**Finding the biaxial strain in the (0001) plane that gives MgZnO2 (P3m1) the minimum direct gap we want**

For MgZnO2 (P3m1), we look for the biaxial strain in the (0001) plane that brings the minimum direct gap to 4.103 eV, within 0.005 eV. Each run uses PBE0@PBE in GPAW 26.7.0. Before these calculations, we relax the crystal structures with a different method, PBE. The runs are limited to 0, +1, +2 and +3 %, and nothing in between.

Our first try is at 0 %, and it comes out at 4.206 eV. Starting at an end of the range, we get a value that is too high. That leaves one direction to search in. +2 % comes next and gives 4.164 eV. The last step helps but doesn't reach the target, so we continue to +3 %. That gives 4.105 eV. This one lands close enough to 4.103 eV, inside the tolerance, and the search ends.